This example searches among 11 crystals of space group I4mm. The goal is an electronic permittivity of 3.82, within 0.30. Each run calculates one candidate with PBE in VASP.

Start with what is known. Earlier calculations give the following band gaps for the candidates.

| candidate | band gap (eV) |
|---|---|
| ScBiTeO2 | 0.595 |
| HfTiPb2O6 | 2.311 |
| SrCaTi2O6 | 2.029 |
| YGaPbO4 | 1.595 |
| Ti2GePbO6 | 1.697 |
| ZrTiGe2O6 | 1.720 |
| LaLu3Cl4O4 | 4.333 |
| ScBiSO2 | 1.690 |
| Sr2CaTi2O7 | 1.844 |
| ScBiSeO2 | 1.248 |
| BaSr3Cl4F4 | 5.759 |

To choose, we look at earlier results for crystals of space group I4mm. There, a lower electronic permittivity mostly goes with a larger band gap. We start with Ti2GePbO6. The result is 5.74. We are too high. A crystal with a larger band gap should help. HfTiPb2O6 has 2.311 eV and gives 6.59. The value for HfTiPb2O6 went away from the target. The band gap is clearly not the only factor. The search continues. We are too high. A crystal with a larger band gap should help. LaLu3Cl4O4 has 4.333 eV and gives 3.87. The search ends here, since this crystal is the one we looked for.